Screening crystals that contain nickel for a chosen value of the volume per atom

Among 9 crystals that contain nickel, the aim is to find one with a volume per atom of 15.3 Å³, within 0.5 Å³, calculating one candidate at a time with PBEsol in VASP. Each candidate's mean atomic mass is known in advance, as the following table shows.

\begin{tabular}{lrr}
\hline
candidate & structure & mean atomic mass (u) \\
\hline
LuNi2Ge2 & I4/mmm & 88 \\
MnFe3CoNi & Amm2 & 57 \\
NiCuSn8 & C222 & 107 \\
Sc2AlNi3 & P-3m1 & 49 \\
CoNiCu & Imm2 & 60 \\
FeNi2 & Cmcm & 58 \\
NbNi6Mo & P-6m2 & 68 \\
GaInNiTe4 & I-4 & 108 \\
MnNiPdPt & Pmmm & 104 \\
\hline
\end{tabular}

For crystals that contain nickel, earlier results indicate that a higher mean atomic mass usually comes with a larger volume per atom. The search uses this as a guide. First, Sc2AlNi3 is calculated, giving a volume per atom of 14.0 Å³. Next comes MnFe3CoNi, chosen for its higher mean atomic mass of 57 u because the last result was too low, and it yields 10.8 Å³. Against the rule of thumb, MnFe3CoNi lands further from the target, which shows that mean atomic mass alone does not decide the outcome. The search goes on. Since the value is too low, a crystal with a higher mean atomic mass is chosen next. This is NbNi6Mo, with 68 u, and it gives 11.7 Å³. To bring the value up, the next candidate is LuNi2Ge2, whose mean atomic mass is higher at 88 u. The result is 15.2 Å³. With this result inside the tolerance, the search among crystals ends after four runs.